# The share of Al replaced by In at which Al2S3 (R-3c) reaches a target longitudinal speed of sound

For Al2S3 (R-3c), we search for the share of Al replaced by In that gives a longitudinal speed of sound of 7.385 km/s within 0.200 km/s. The calculations use PBEsol in the unnamed code. The available settings are 0, 25, 50, 75 and 100 %, and no others.

A first calculation at 75 % gives 5.250 km/s.

This lies below the target, and a single run does not show which way to go, so we make a second run at 25 %, which gives 6.653 km/s.

The last step goes the right way but not far enough, so we continue to 0 % and obtain 7.803 km/s.

Since 0 % and 25 % are adjacent settings whose results lie on either side of 7.385 km/s, and neither lies within the tolerance, the search stops here. It reports 0 % as the closest, with 7.803 km/s, and estimates from a straight line that the target corresponds to about 9 %.